The question is which of 16 crystals with the wurtzite structure reaches a minimum direct gap of 8.30 eV, with a tolerance of 0.20 eV. Candidates are calculated individually with PBE+D3(BJ) in CP2K 2026.2.

The mean nearest-neighbour distance of each candidate is known from earlier calculations and is listed below.

```json
[
  {"candidate": "SiC", "mean nearest-neighbour distance (Å)": 1.8771},
  {"candidate": "AlAs", "mean nearest-neighbour distance (Å)": 2.4520},
  {"candidate": "ZnS", "mean nearest-neighbour distance (Å)": 2.3327},
  {"candidate": "InP", "mean nearest-neighbour distance (Å)": 2.5567},
  {"candidate": "AlSb", "mean nearest-neighbour distance (Å)": 2.6631},
  {"candidate": "CdSe", "mean nearest-neighbour distance (Å)": 2.6605},
  {"candidate": "GaP", "mean nearest-neighbour distance (Å)": 2.3601},
  {"candidate": "GaAs", "mean nearest-neighbour distance (Å)": 2.4653},
  {"candidate": "GaN", "mean nearest-neighbour distance (Å)": 1.9627},
  {"candidate": "LiCl", "mean nearest-neighbour distance (Å)": 2.3451},
  {"candidate": "BN", "mean nearest-neighbour distance (Å)": 1.5607},
  {"candidate": "BP", "mean nearest-neighbour distance (Å)": 1.9449},
  {"candidate": "ZnTe", "mean nearest-neighbour distance (Å)": 2.6454},
  {"candidate": "AgCl", "mean nearest-neighbour distance (Å)": 2.5762},
  {"candidate": "ZnSe", "mean nearest-neighbour distance (Å)": 2.4569},
  {"candidate": "SnC", "mean nearest-neighbour distance (Å)": 2.1939}
]
```

The candidates are crystals with the wurtzite structure. For such crystals with the wurtzite structure, earlier results link a larger mean nearest-neighbour distance with a smaller minimum direct gap in most cases. The choice relies on this link.

The search starts with InP, which gives 0.60 eV.

Below target. Next is BN, chosen for its smaller mean nearest-neighbour distance (1.5607 Å), with the result 8.27 eV.

The result matches the target of 8.30 eV within the tolerance, so this crystal is the one sought.